# The maximum atomic spin moment of crystals of space group P2/m: a search for a given value

To identify which of 13 crystals of space group P2/m reaches a maximum atomic spin moment of 0.69 μB within 0.10 μB, the maximum atomic spin moment is calculated candidate by candidate with LDA as implemented in SIESTA 5.4.2. The crystal structures had previously been relaxed with PBEsol.

The following table lists the candidates together with their density of states near the Fermi level, taken from earlier calculations.

| candidate | DOS within 0.2 eV of the Fermi level (states/eV per atom) |
|---|---|
| MnFePd3Pt3 | 0.794 |
| CoNiPd2O4 | 0.619 |
| Fe3CoNiPt3 | 0.807 |
| MnFe2Ni3 | 1.064 |
| MnFeNi3Pd3 | 0.722 |
| Co5Ni | 1.147 |
| Mn3Ni2Pd | 0.677 |
| Ni7Pd | 1.697 |
| MnGaSe2Br | 0.268 |
| CoRh | 1.625 |
| MnFe3NiPt3 | 0.834 |
| Fe3NiPt3Ir | 0.820 |
| MnFeCo3Pd3 | 1.023 |

The choice of candidates was guided by earlier results for crystals of space group P2/m, according to which those with a higher density of states near the Fermi level mostly show a smaller maximum atomic spin moment.

For MnFeNi3Pd3, the first crystal calculated, the maximum atomic spin moment comes out as 3.42 μB. The value is too high, and CoRh, having a higher density of states near the Fermi level of 1.625 states/eV per atom, is therefore examined. It gives 1.46 μB. The result lies above the target. Accordingly, Ni7Pd, whose density of states near the Fermi level of 1.697 states/eV per atom is higher, is calculated next and gives 0.66 μB. This crystal meets the target within the tolerance and is thus the one being looked for.